This section looks for the strain along [001] under uniaxial stress that gives MgF2 (rutile) an isotopically pure lattice thermal conductivity at 300 K of 18.38 W/(m K), allowing a tolerance of 0.20 W/(m K). The calculations were carried out with PBEsol in VASP. Because the available runs cover just -2, -1, 0, +1 and +2 %, the question can only be answered to the resolution of these settings.

The search began with a run at 0 %, giving 20.59 W/(m K). This is too high. One result is not enough to tell which way to move, so a second run was done at -1 %, and it gives 21.51 W/(m K). A straight line through the last two runs reaches the target at about +2.4 %. The nearest available setting is +2 %, which gives 18.50 W/(m K). The result is within the tolerance of the target, so the search finished after three runs.